**The share of Cr replaced by Pt needed for a chosen net spin moment per atom in CrSe2 (single layer)**

For CrSe2 (single layer), which share of Cr replaced by Pt brings the net spin moment per atom to 0.465 μB, within 0.040 μB? We calculate it with PBE, using GPAW. Only 0, 25, 50 and 75 % are possible settings for a run here.

Run one, at 0 %: 0.720 μB. The first run used an end of the available range and gave a value above the target. Only settings on one side remain, so 25 % is run next. It gives 0.569 μB. A linear estimate through the last two runs points to about 42 %. We run the nearest setting, 50 %, and obtain 0.391 μB. So the search ends without a match. 25 % and 50 % are adjacent settings that bracket 0.465 μB, but neither is close enough. Of the two, 50 % is closer, giving 0.391 μB. A linear estimate puts the crossing at about 40 %.